## Screening of crystals that contain strontium for a chosen elastic constant C11

Among 10 crystals that contain strontium, I searched for one whose elastic constant C11 is 40.6 GPa to within 10.0 GPa. Each candidate was calculated separately with SevenNet-0 in SevenNet.

For each candidate, the formation energy from earlier calculations is as follows.

| candidate | formation energy (eV/atom) |
|---|---|
| Sr3EuSi8 (R32) | -0.39 |
| Sr2ZrIrO6 (P4/mmm) | -2.39 |
| Sr3YSi8 (R32) | -0.39 |
| Sr2HfTaO6 (P4/mmm) | -3.13 |
| Sr4Sb2O (I4/mmm) | -1.59 |
| Cs2Sr2BrCl5 (I4/mmm) | -2.33 |
| Rb2Ba3Sr3 (R3m) | 0.11 |
| SrGe2PbO6 (P4/mmm) | -1.79 |
| SrEuSe2 (P4/mmm) | -2.07 |
| BaSrTiNbO6 (P4/mmm) | -2.98 |

For crystals that contain strontium, earlier results show that a higher formation energy mostly goes with a lower elastic constant C11, and I choose the next candidate on that basis.

My first calculation was for Sr4Sb2O. It gave 75.5 GPa. Since the value exceeds the target, I took Sr3EuSi8, whose formation energy is higher at -0.39 eV/atom. The result was 73.0 GPa. To bring the value down, I picked Rb2Ba3Sr3, with a higher formation energy (0.11 eV/atom), and got 30.6 GPa. With this result inside the tolerance, I have found the crystal, after three runs.